### Tuning the density of PbBi5 (P-62m) through the pressure

Using PBE+D3 in CP2K 2026.2, we search for the pressure that gives PbBi5 (P-62m) a density of 11.647 g/cm³, within 0.050 g/cm³. At settings other than 0, 1.5, 3, 4.5 and 6 GPa, no runs could be done.

The first run, at 0 GPa, gives 11.047 g/cm³. Up to this point the value was too low. It is known that pressure raises the density, so the search moved to 3 GPa and obtained 11.619 g/cm³. This is within the tolerance, so the search ended after two runs.